The mean nearest-neighbour distance is to be calculated, candidate by candidate, for 10 crystals of space group I4_1md that contain sulfur until one matches 2.4897 Å within 0.0100 Å. All runs use PBEsol in GPAW. The table lists each candidate with its known mean atomic mass.

```
candidate   mean atomic mass (u)
Al2TeS2                       49
MgAl2Se2S2                    43
SnSeS                         77
In2TeS2                       84
B2TeS2                        43
TaS                          107
Sb2TeS2                       87
NbS                           62
VS                            42
Ga2TeS2                       66
```

Among crystals of space group I4_1md that contain sulfur, previous calculations indicate that those with a higher mean atomic mass tend to have a larger mean nearest-neighbour distance. The search uses this trend.

For SnSeS, the first candidate, the mean nearest-neighbour distance comes out as 2.6188 Å. Since the value lies above the target, we choose NbS, a crystal with a lower mean atomic mass (62 u). It returns 2.4888 Å. This is the crystal sought, and the search ends after two runs.